To find which of 13 crystals that contain manganese reaches a net spin moment per atom of 0.740 μB (within 0.030 μB), I calculated candidates one after the other using PBE in GPAW. Relaxation of the structures was done earlier, with PBEsol. For each candidate, the density of states near the Fermi level is known from previous calculations:

| candidate | DOS within 0.2 eV of the Fermi level (states/eV per atom) |
|---|---|
| CaHfMn4Si4 (C2/m) | 0.510 |
| MnFeCo2Ni4 (Pmm2) | 1.035 |
| NbMnSi (P-62m) | 0.659 |
| Ti2MnCoO6 (R3) | 0.377 |
| MnRu3 (R-3m) | 1.774 |
| MnW2B2 (P4/mbm) | 0.463 |
| MnP4 (I4/mmm) | 0.488 |
| MnPdSi (P-62m) | 0.686 |
| MnCu3N (P4/mmm) | 0.442 |
| Na2Mn2CS (P4mm) | 0.620 |
| Mn3Ru3Sn2 (P4mm) | 0.977 |
| La2MnFeO6 (R-3) | 0.291 |
| MnRu2Si (Heusler) | 0.577 |

For crystals that contain manganese, previous results suggest that the density of states near the Fermi level and the net spin moment per atom mostly rise together. Candidates with a higher density of states near the Fermi level should therefore have a larger net spin moment per atom, and I chose on that basis.

Starting with Ti2MnCoO6, I got a net spin moment per atom of 0.200 μB. That is too low, so the next candidate needed a higher density of states near the Fermi level: Mn3Ru3Sn2, with 0.977 states/eV per atom. It gave 1.047 μB. The last two results, joined by a straight line, point to a density of states near the Fermi level of about 0.760 states/eV per atom. Among those left, MnPdSi is closest with 0.686 states/eV per atom. Its result was 0.855 μB. A linear estimate from the last two results gives a density of states near the Fermi level of about 0.512 states/eV per atom. The nearest candidate still left was CaHfMn4Si4 (0.510 states/eV per atom), which gave 0.676 μB. Going by a straight line through the last two results, a density of states near the Fermi level of about 0.573 states/eV per atom should hit the target. That made MnRu2Si, with 0.577 states/eV per atom, the next choice, and it gave 0.751 μB. Since this is within the tolerance, this crystal is the answer, found after five runs.